This section determines, by PBEsol calculations in VASP, the pressure for which the mean nearest-neighbour distance of Cs3AuTe (P6_3/mmc) is 3.5614 Å, within 0.0100 Å. The admissible settings for a run are limited to 0, 1, 2 and 4 GPa.

The search begins at 4 GPa, where the result is 3.4392 Å.

At this stage the result was too low. It is known that pressure usually brings the atoms closer together. Accordingly, the search moved to 1 GPa, where the calculated value was 3.5669 Å.

As this is within the tolerance of the target value, no further runs were made. The search required two runs.